Calculations with G0W0+BSE in VASP are made for one candidate at a time to find which of 10 crystals that contain oxygen has a refractive index at 589 nm with excitons of 2.100 to within 0.030. Prior to these calculations, all structures had been relaxed with HSE06. The known mean atomic mass of each candidate is listed below.

| candidate | structure | mean atomic mass (u) |
|---|---|---|
| KNbO3 | cubic perovskite | 36.0 |
| BaSrScSbO6 | R3 | 48.8 |
| BaZrO3 | cubic perovskite | 55.3 |
| La2MgSiO6 | R-3 | 42.6 |
| In2O3 | R-3c | 55.5 |
| Na4InBH8Cl2O8 | P-4m2 | 17.7 |
| YBiO3 | P-3m1 | 69.2 |
| GeO2 | I-42d | 34.9 |
| La2ScGaO6 | C2/m | 48.8 |
| Ba2ZrTiO6 | P4mm | 51.0 |

The choice of candidates follows a trend seen earlier for crystals that contain oxygen. Where the mean atomic mass is higher, the refractive index at 589 nm with excitons is mostly higher as well. The first candidate is La2ScGaO6. Its refractive index at 589 nm with excitons comes out as 2.204. Too high. Moving to a lower mean atomic mass, La2MgSiO6 (42.6 u) is calculated and yields 2.091. This is the crystal that was looked for, and the search ends.